# Search over biaxial strain in the (001) plane for a target mean nearest-neighbour distance of Mg4CdO5 (I-4m2)

The biaxial strain in the (001) plane is sought at which the mean nearest-neighbour distance of Mg4CdO5 (I-4m2) comes to 1.9929 Å, to within 0.0004 Å. Runs use PBEsol with Quantum ESPRESSO 7.5. Calculations are available only at -2.4, -1.6, -0.8 and 0 %.

First run: 0 %, giving 2.0012 Å.

So far the value is too high. It is known that stretching a crystal usually moves its atoms apart. Accordingly -0.8 % is tried next and yields 1.9985 Å.

A straight line through the last two runs reaches the target at about -2.46 %. The nearest available setting, -2.4 %, gives 1.9927 Å.

The result meets the target of 1.9929 Å within the tolerance. The search is complete.